The aim here is to find the biaxial strain in its plane at which MoSeS (single layer) has a film height of 3.295 Å, within 0.005 Å, using r2SCAN calculations in VASP. The workflow supports runs at the following settings only: -2, -1, 0, +1 and +2 %.

Starting at 0 % gives a value of 3.345 Å. Too high. A single run cannot indicate the direction of change, so we try +1 % next, which gives 3.320 Å. The last two runs, joined by a straight line, point to about +2.0 %. Running at the nearest available setting, +2 %, gives 3.296 Å. The run at +2 % gives 3.296 Å, which is close enough to 3.295 Å. In total, three runs were needed.